Screening mercury-doped crystals that contain tellurium for a target change in volume per atom

The task is to find, among 9 mercury-doped crystals that contain tellurium, one whose change in volume per atom is 0.96 % within 0.08 %. Calculations use PBE in VASP, one crystal at a time.

Known distance to the site's neighbours of the candidates, from earlier calculations, is listed below.

| candidate | crystal structure | defect | mean distance to neighbours (Å) |
|---|---|---|---|
| ZnTe | zinc blende | Hg-doped, cell of 32 atoms | 2.8386 |
| InAuTeSe | R3m | Hg-doped, cell of 28 atoms | 2.8755 |
| NaTeHO4 | P2_1/c | Hg-doped, cell of 28 atoms | 2.4631 |
| Mg3Cd5Te8 | Amm2 | Hg-doped, cell of 32 atoms | 2.8762 |
| AlCuTe2 | I-42d | Hg-doped, cell of 32 atoms | 2.8300 |
| Mg3ZnTe4 | P-43m | Hg-doped, cell of 32 atoms | 2.8725 |
| InTlTe2 | I4/mcm | Hg-doped, cell of 32 atoms | 3.6198 |
| ZnCdTe2 | P-4m2 | Hg-doped, cell of 32 atoms | 2.8592 |
| InCuTe2 | I-42d | Hg-doped, cell of 32 atoms | 2.8651 |

Guide for mercury-doped crystals that contain tellurium, from earlier results: a larger distance to the site's neighbours mostly comes with a smaller change in volume per atom.

1. The first candidate is Hg-doped Mg3ZnTe4. Its change in volume per atom comes out at 0.38 %.
2. Too low, so next is Hg-doped AlCuTe2, with its smaller distance to the site's neighbours (2.8300 Å). It comes out at 1.01 %.

This is the crystal that was sought, and the search ends.